The goal is a volume per atom of 15.4 Å³, within 0.2 Å³. There are 11 crystals that contain oxygen to choose from, and each is calculated with MACE-MPA-0 in MACE only when needed. For every candidate, the mean atomic mass is already available:

```
candidate,structure,mean atomic mass (u)
KCu2AuO2,Imm2,66
Mg3Zn2CuO6,P3m1,30
ZrSiGeSnO8,I-4,37
Zr2N2O,Cc,45
ZrSnPb2O6,Amm2,72
K2TaNbO6,P-31c,45
LiScO2,P6_3/mmc,21
SrY2TiO6,R32,41
Na2ZnGeO4,Pmm2,31
Sr3Ta2NbO9,P-3m1,57
LaScO3,R3c,46
```

To pick the next candidate, we use a trend seen in earlier results for crystals that contain oxygen: a higher mean atomic mass mostly comes with a larger volume per atom. Starting with LiScO2, the result is 12.8 Å³. Too low. A higher mean atomic mass is needed, so SrY2TiO6 (41 u) is next, giving 15.4 Å³. This crystal matches the target of 15.4 Å³ within the tolerance, so it is the one we were looking for.